The aim here is to find the biaxial strain in the (0001) plane that gives GeSn4Se5S5 (P3m1) a density of 5.28 g/cm³, within 0.02 g/cm³. All runs use PBE+D3(BJ), in GPAW. Values can be obtained at -4.5, -3, -1.5 and 0 %, but not in between.

The first run, at 0 %, gives 5.25 g/cm³. The next run uses -3 % and gives 5.43 g/cm³. This choice follows from the last result, which was too low, and from the fact that stretching a crystal usually lowers its density. Between -3 % and 0 %, the value passes the target. So -1.5 % is tried next. It gives 5.33 g/cm³. Between -1.5 % and 0 % there is no further setting. The target of 5.28 g/cm³ falls between their results, but neither lies within the tolerance. So the search stops here. The closer one is 0 %, giving 5.25 g/cm³. A linear estimate places the target at about -0.6 %.